## Choosing the thickness of a film with (110) faces that gives SiSnC2 (I-42d) a target mean nearest-neighbour distance

Let us find the thickness of a film with (110) faces at which SiSnC2 (I-42d) reaches a mean nearest-neighbour distance of 1.9078 Å, to within 0.0040 Å. We try settings one at a time, calculating each with UPET at the PET-OMat-S level. For this exercise, a calculation can be done at 5, 6.7, 8.4 and 10.1 Å, but not in between or beyond these values.

As a starting point we take 5 Å, which gives 1.8439 Å. We began at one end of the range and got a value below the target. The search can only continue in one direction now. Trying 8.4 Å gives 1.9263 Å. With the target between the values at 5 Å and 8.4 Å, we choose 6.7 Å next. This gives 1.9095 Å. We are within the tolerance now, and the search stops.